For ScAlN2 (R-3m), runs with PBEsol in Quantum ESPRESSO 7.5 search for the biaxial strain in the (0001) plane that brings the Young's modulus to 417.6 GPa, within 3.0 GPa. Runs are possible only at -2.4, -1.6, -0.8 and 0 %.

First run: 0 %, giving 398.8 GPa. A first run at the outermost setting fell short, giving a value that was too low. Settings on the opposite side are all that remain. At -1.6 %, the result is 437.0 GPa. By a linear estimate, the target lies at about -0.79 %. Running at the nearest setting, -0.8 %, yields 418.0 GPa. This falls within the tolerance, so the search for 417.6 GPa ends with three runs.